Among 15 films with (001) faces that contain oxygen, which one reaches an ionisation energy of 6.410 eV within 0.100 eV? The ionisation energy is calculated for a single candidate at a time, using PBEsol in the unnamed code. Before starting, we gather the mean nearest-neighbour distances of the candidates from earlier calculations, as shown in the table below.

```
candidate        crystal structure                    film  mean nearest-neighbour distance (Å)
ZrSeO(001)                   P2_13                  11.6 Å                               2.2178
BeO(001)                  P4_2/mnm                  12.1 Å                               1.5897
CdO(001)                  P4_2/mnm                   3.6 Å                               2.0383
LuGaO3(001)                   C2/m                  11.9 Å                               1.8989
LaSbO4(001)                   Pbcn                   7.7 Å                               2.0088
Zn2Sn2SO5(001)                   –  12 Å, S at the surface                               2.0021
ZnMoO4(001)                   P2/c                   9.7 Å                               1.8125
SnSiO4(001)                P-42_1m                  11.9 Å                               1.8517
Al2Ga2SiO8(001)               C2/m                   7.5 Å                               1.7947
GeO2(001)                 P4_12_12                  10.8 Å                               1.7275
ZrO2(001)                     Pnma                  19.4 Å                               1.9907
SnO2(001)                   rutile                   6.4 Å                               1.9869
BaMoO4(001)                 I4_1/a                   9.5 Å                               1.9242
GdScO3(001)                   Pnma                   5.4 Å                               2.0614
ScVO4(001)                  I4_1/a                   5.3 Å                               1.7710
```

For films with (001) faces that contain oxygen, earlier results suggest that the ionisation energy is mostly lower where the mean nearest-neighbour distance is larger. We let this guide the search. GdScO3(001) goes first, with an ionisation energy of 5.738 eV. The result is below the target, so we pick a crystal with a smaller mean nearest-neighbour distance. BaMoO4(001), at 1.9242 Å, gives 6.957 eV. A linear estimate from the last two results places the target near a mean nearest-neighbour distance of 1.9858 Å. The closest remaining candidate is SnO2(001), at 1.9869 Å, which gives 6.935 eV. The result is above the target, so we pick a crystal with a larger mean nearest-neighbour distance. CdO(001), at 2.0383 Å, gives 6.117 eV. The straight line through the last two results meets the target at a mean nearest-neighbour distance of about 2.0199 Å, so LaSbO4(001), with 2.0088 Å, comes next. It gives 6.328 eV. With this result inside the tolerance, the search has found its crystal after five runs.